Screening crystals of space group R3m by mean nearest-neighbour distance

Using VASP 6.6.1 at the PBE level, we looked for a crystal among 14 crystals of space group R3m whose mean nearest-neighbour distance is 2.83 Å, within 0.05 Å, one calculation at a time. Known values of the mean atomic mass for the candidates are as follows.

<table>
<tr><th>candidate</th><th>mean atomic mass (u)</th></tr>
<tr><td>InBAsN</td><td>53.6</td></tr>
<tr><td>MgPbS2</td><td>73.9</td></tr>
<tr><td>ErTlTeSe</td><td>144.6</td></tr>
<tr><td>Cu4TeSeS2</td><td>65.6</td></tr>
<tr><td>LiSbTe2</td><td>96.0</td></tr>
<tr><td>Hf3TaNbMn</td><td>144.0</td></tr>
<tr><td>LuScBiSb</td><td>137.7</td></tr>
<tr><td>CsClO3</td><td>43.3</td></tr>
<tr><td>ZnAl2O4</td><td>26.2</td></tr>
<tr><td>ZrTi2Cr2N5</td><td>36.1</td></tr>
<tr><td>CdS</td><td>72.2</td></tr>
<tr><td>Al3In2Sb4As</td><td>87.3</td></tr>
<tr><td>LuCoNiO4</td><td>50.9</td></tr>
<tr><td>MgSnTeC</td><td>70.7</td></tr>
</table>

Earlier results for crystals of space group R3m suggest that the mean nearest-neighbour distance is mostly larger where the mean atomic mass is higher, and the search uses this as a guide.

We began with InBAsN, which gives 1.85 Å. Too low. A higher mean atomic mass should help, so ErTlTeSe (144.6 u) comes next, giving 3.07 Å. The last two results, taken on a straight line, point to a mean atomic mass near 126.7 u. Next is LuScBiSb, closest at 137.7 u. It gives 3.00 Å. The result is above the target, so we moved to LiSbTe2, whose mean atomic mass is lower at 96.0 u. It gives 2.82 Å. This is the crystal sought, so the search ends here.